Among 9 crystals that contain yttrium, one with a mean nearest-neighbour distance of 2.357 Å (tolerance 0.030 Å) is wanted. Candidates are calculated singly with PBEsol in the unnamed code.

The candidates and their known mean atomic masses are listed here.

| candidate | structure | mean atomic mass (u) |
|---|---|---|
| YWO4 | Cmmm | 56.1 |
| CeYCu2Se4 | C2/m | 84.0 |
| Y3Al2N5 | Immm | 39.1 |
| LuYNi2Sb2 | P-4m2 | 104.1 |
| Y3MgO | Pm-3m | 61.4 |
| Y2Si2Se7 | C2/m | 71.5 |
| YS2 | C2/m | 51.0 |
| Y3Si5N9O | Pbcm | 30.5 |
| YC2 | I4/mmm | 37.6 |

The choice of candidate follows a trend seen in earlier results for crystals that contain yttrium: a higher mean atomic mass mostly comes with a larger mean nearest-neighbour distance.

For YWO4, the first candidate, the calculated mean nearest-neighbour distance is 1.995 Å. Since the value is too low, we choose CeYCu2Se4, whose mean atomic mass is higher at 84.0 u. The result is 2.488 Å. A straight line through the last two results puts the target at a mean atomic mass of about 76.6 u. Of the remaining candidates, Y2Si2Se7 comes nearest (71.5 u) and gives 2.366 Å. The search therefore ends here, with this crystal as the one sought.